Search over pressure for Hf2SN2 (P-3m1): the lattice thermal conductivity at 300 K should come to 15.2 W/(m K) within 0.6 W/(m K). Calculations: PET-OMAD-S, UPET 0.3.1. Runs are limited to 0, 3, 6, 9 and 12 GPa.

Initial setting 6 GPa gives 20.3 W/(m K). Above target. To find the direction, a second run at 0 GPa: 14.0 W/(m K). Bracketed by 0 GPa and 6 GPa. Next run at 3 GPa, between them, gives 17.2 W/(m K). Result of the search: no suitable setting. The neighbouring settings 0 GPa and 3 GPa give results on either side of 15.2 W/(m K), both outside the tolerance. 0 GPa comes closest, with 14.0 W/(m K). On a straight line between the two results, 15.2 W/(m K) is reached at about 1.1 GPa.